Searching crystals of four elements for one with the wanted effective electron mass

The question was which of 12 crystals of four elements has an effective electron mass of 0.85 mₑ, to within 0.03 mₑ. I calculated the effective electron mass for one candidate at a time with TPSS in VASP. Bear in mind that the structures were relaxed with a different method, r2SCAN, before these runs. The table below gives the band gap for each candidate, taken from earlier calculations.

```json
[
  {"candidate": "Al5InP4N2", "structure": "Pm", "band gap (eV)": 0.60},
  {"candidate": "BaZr2PbO6", "structure": "Pmm2", "band gap (eV)": 3.49},
  {"candidate": "ZrAl2PbO6", "structure": "R32", "band gap (eV)": 2.16},
  {"candidate": "Ba2SrTi3O9", "structure": "Cm", "band gap (eV)": 2.19},
  {"candidate": "GeSn2Te2Se", "structure": "P3m1", "band gap (eV)": 0.36},
  {"candidate": "Zn3TeSeS", "structure": "Imm2", "band gap (eV)": 1.27},
  {"candidate": "KScSn2O6", "structure": "Amm2", "band gap (eV)": 1.54},
  {"candidate": "Ba2TiPbO6", "structure": "Amm2", "band gap (eV)": 0.84},
  {"candidate": "ScGe3H3O6", "structure": "R3m", "band gap (eV)": 2.05},
  {"candidate": "Sc3Al3Ga2P8", "structure": "Cmm2", "band gap (eV)": 0.96},
  {"candidate": "Al5InSb2As4", "structure": "Pm", "band gap (eV)": 0.76},
  {"candidate": "Ba2ZrHfO6", "structure": "P4/mmm", "band gap (eV)": 3.42}
]
```

I chose candidates with one trend in mind: in earlier results for crystals of four elements, those with a larger band gap tend to have a larger effective electron mass.

First up was GeSn2Te2Se, at 0.37 mₑ.

Since the result is below the target, I picked ScGe3H3O6, whose band gap is larger, at 2.05 eV. It came out at 0.86 mₑ.

This crystal fits the target, so no further candidates needed checking.